Calculations with PBEsol in the unnamed plane-wave code were run to find the uniaxial strain along z that brings the volume per atom of AgCl (rock salt) to 20.41 Å³, within 0.04 Å³. Calculations can only be run at -3, -2.5, -1.5, -1, -0.5, 0, +0.5, +1, +2.5 and +3 %.

A first run at 0 % results in 20.21 Å³.

It is known that stretching a crystal usually gives it more volume. As the current value is too low, the next setting is +2.5 %, and it gives 20.71 Å³.

From a linear estimate through the last two runs, the target lies at about +1.00 %. The closest setting, +1 %, gives 20.41 Å³.

With this, the search is complete after three runs.